This section describes a search among 11 crystals of space group R-3 for a maximum zone-centre phonon frequency without LO shift of 271 cm⁻¹ (tolerance 20 cm⁻¹). Candidates were calculated sequentially with r2SCAN in the unnamed code.

Earlier calculations provide the volume per atom for every candidate. These values are collected in the following table.

```
candidate,volume per atom (Å³)
CdSiO3,10.34
LiNbO3,11.14
Na2TaNbO6,11.83
HfZnF6,14.49
ZrZnO3,11.66
Cr2S3,17.22
KNbO3,15.20
NaNbO3,12.80
C,5.62
PdSnCl6,24.06
Ba2TaBiO6,15.78
```

The choice of the next candidate draws on earlier results for crystals of space group R-3, in which a larger volume per atom was mostly accompanied by a lower maximum zone-centre phonon frequency without LO shift.

The first calculation, for LiNbO3, yields a maximum zone-centre phonon frequency without LO shift of 790 cm⁻¹. This is too high, so a crystal with a larger volume per atom was chosen next: Cr2S3, with a volume per atom of 17.22 Å³. It gives 364 cm⁻¹. Being above the target, this result points to a larger volume per atom. PdSnCl6, with 24.06 Å³, was therefore calculated next and gives 266 cm⁻¹. This is the crystal sought, identified after three runs.